Using PBE in VASP 6.6.1, we calculate the lattice parameter c of LaLuAl2O6 (I-42m) at several settings of the pressure, looking for the one that gives 7.5374 Å within 0.0050 Å. Runs are available at 0, 3, 6 and 12 GPa and at no other settings.

To begin, we try 0 GPa. The result is 7.5626 Å. A value that is too high can be corrected with some basic physics: pressure usually shortens the lattice parameters. So we move to 6 GPa. This gives 7.5126 Å.

From a linear estimate through the last two runs we get about 3.0 GPa, so we run at the nearest available setting, 3 GPa. It gives 7.5374 Å. This is within the tolerance of the target, so the search ends here after three runs.